This search looks for the biaxial strain in the (0001) plane that brings the density of GeSn2C (P6_3mc) to 6.141 g/cm³, to within 0.010 g/cm³, using PBEsol calculations in VASP. The set of permitted settings is limited to -1, 0, +1 and +2 %.

Starting at +1 %, the run returns 6.047 g/cm³. It is known that stretching a crystal usually lowers its density. As the value so far is too low, -1 % is the appropriate next setting. It yields 6.229 g/cm³.

From the last two runs, a linear estimate places the target at about 0.0 %. At 0 %, the nearest setting available, the result is 6.138 g/cm³. With 6.138 g/cm³ at 0 %, the target of 6.141 g/cm³ is met after three runs.